At which biaxial strain in the (0001) plane does the density of ZrHfTiN3 (P3m1) reach 9.26 g/cm³, within 0.03 g/cm³? Calculations with r2SCAN in VASP answer this. Only the values -2.4, -1.2, 0, +1.2 and +2.4 % can be sampled in the calculations.

The first run, at 0 %, gives 8.99 g/cm³.

The last value was too low. It is known that stretching a crystal usually lowers its density. This points to -1.2 % as the next setting. The run gave 9.12 g/cm³.

The last two runs, joined by a straight line, point to about -2.5 %. At -2.4 %, the nearest available setting, the result is 9.25 g/cm³.

This meets the target of 9.26 g/cm³ within the tolerance. The search ends.

The following table gives all runs above, in the sequence in which they were made.

```
strain (%)  density (g/cm³)
0                      8.99
-1.2                   9.12
-2.4                   9.25
```